A band gap of 0.86 eV, within 0.01 eV, was sought for MoS2 (P6_3/mmc) by varying the biaxial strain in the plane normal to [001]. All runs were performed with PBE+D3(BJ) in the unnamed plane-wave code. Calculations can be performed only at the following settings: -3, -2.4, -1.8, -0.6 and 0 %.

Initially, a value of 0.77 eV was obtained at 0 %. Since the first run, at the outermost setting, gave too low a value, only one direction was left open. Accordingly, -1.8 % was examined next, and 0.82 eV was obtained.

A straight line through the last two runs reaches the target at about -3.24 %. The nearest available setting, -3 %, gave 0.86 eV. With this, the target was reached to within the tolerance after three runs in total.